# Data on crystals that contain tin: selection by Debye temperature

A crystal with a Debye temperature of 274 K, to within 20 K, is to be found among 9 crystals that contain tin. Each candidate is calculated in turn with GFN1-xTB in tblite.

Below, the mean atomic mass, already known for every candidate, is listed.

| candidate | mean atomic mass (u) |
|---|---|
| Si5Sn3 (P-4m2) | 62.1 |
| Si6SnC (Pm) | 37.4 |
| Si5Sn3 (Pm) | 62.1 |
| Si5SnC6 (R3) | 27.6 |
| Si3Ge5Sn4 (Cm) | 76.9 |
| Si4Ge5Sn (Cm) | 59.4 |
| Si3GeSn2 (Imm2) | 65.7 |
| Si5SnC6 (P31m) | 27.6 |
| Si2Ge3Sn (Cmc2_1) | 65.5 |

Among crystals that contain tin, a higher mean atomic mass has mostly been found together with a lower Debye temperature in earlier results, and the selection was guided accordingly.

Si2Ge3Sn is calculated first. A Debye temperature of 315 K is obtained.

A crystal with a higher mean atomic mass is required, as the last value is too high. Si3GeSn2, whose mean atomic mass is 65.7 u, yields 272 K.

The target 274 K is thereby met, so this crystal was taken as the one looked for.